The question was which of 17 crystals that contain platinum has a density of states near the Fermi level of 0.219 states/eV per atom, to within 0.050 states/eV per atom. I calculated the density of states near the Fermi level for one candidate at a time with PBEsol+SOC in VASP 6.6.1. Bear in mind that the structures were relaxed with a different method, r2SCAN, before these runs. Here are the candidates with their mean atomic mass, which we already know:

| candidate | structure | mean atomic mass (u) |
|---|---|---|
| PdPtSi2 | Pmc2_1 | 89 |
| CoPtSi | half-Heusler | 94 |
| CoPtH6 | R-3 | 33 |
| LiPt8 | I4/mmm | 174 |
| NiPdPt2Si4 | Pm | 83 |
| Ni2Pt2SiGe | P4mm | 101 |
| CoPt3 | Cu3Au type | 161 |
| Fe2PtSn | F-43m | 106 |
| NbPtMo2 | P4/mmm | 120 |
| TaPt5 | C2/m | 193 |
| VPt8 | I4/mmm | 179 |
| PdPtSi | half-Heusler | 110 |
| NbPtRh2 | P4/mmm | 123 |
| Fe2NiPt5 | I4/mmm | 143 |
| NbPt | CsCl type | 144 |
| CoPtO2 | R-3m | 72 |
| Al2PtIr | Heusler | 110 |

Among crystals that contain platinum, a higher mean atomic mass usually goes with a higher density of states near the Fermi level, at least in earlier results. That steered which candidates I picked.

The first candidate was Fe2PtSn, with a density of states near the Fermi level of 0.608 states/eV per atom. With the result too high, I turned to CoPtO2, which has a lower mean atomic mass (72 u), and obtained 0.196 states/eV per atom. So this is the crystal in question, and the search ended after two runs.